This section searches 10 crystals of space group P3m1 that contain fluorine for one whose bulk modulus is 25.34 GPa, within 1.00 GPa. Each candidate is calculated separately with PET-MAD-S 1.6 in UPET.

Earlier calculations give the following values of formation energy for the candidates.

```
candidate,formation energy (eV/atom)
KTiTlF6,-3.297
CsRbSnF6,-3.019
LaYCF,-1.753
NaAgF2,-2.064
CsRbZrF6,-3.709
CsTiTlF6,-3.302
CsKHfF6,-3.705
CsHfTlF6,-3.460
CsRbHfF6,-3.725
CsRb2KZr2F12,-3.702
```

For crystals of space group P3m1 that contain fluorine, a higher formation energy has in earlier results usually been accompanied by a higher bulk modulus. The next candidate was selected accordingly.

Starting with NaAgF2, the calculated value is 59.01 GPa.

The result lies above the target, so CsHfTlF6, whose formation energy is lower at -3.460 eV/atom, is calculated next. It yields 25.91 GPa.

As the result lies within the tolerance, the search ended with this crystal.